For Au (bcc), which share of Au replaced by In gives a density of states near the Fermi level of 0.411 states/eV per atom, within 0.005 states/eV per atom? I find out by running PBEsol+SOC calculations in VASP. Before these calculations, I relaxed the crystal structures with a different method, r2SCAN. For this exercise, runs are possible at 0, 25, 50, 75 and 100 % only.

I begin with 75 %, which yields 0.423 states/eV per atom. I am above the target and do not yet know in which direction to go. At 100 % I get 0.500 states/eV per atom. The result moved the wrong way, so I turn around and run at 25 %. I get 0.303 states/eV per atom. With the target between the results at 25 % and 75 %, I go to 50 % next and obtain 0.411 states/eV per atom. The result lies within the tolerance, so I am done after four runs.